My target is a minimum direct gap of 2.752 eV for MgTe (P4_2/mnm), with a tolerance of 0.007 eV. I vary the pressure and calculate each setting with sX-LDA in VASP. The starting point was a set of structures relaxed earlier with r2SCAN. My runs are restricted to 0, 0.5, 1 and 1.5 GPa.

My first calculation was at 0 GPa. The result is 2.654 eV. First run: extreme setting, value too low. Remaining settings lie on one side. Run at 0.5 GPa gives 2.708 eV. A straight line through the last two runs reaches the target at about 0.91 GPa. The nearest available setting is 1 GPa, which gives 2.757 eV. This meets the target within the tolerance, so I concluded the search after three runs.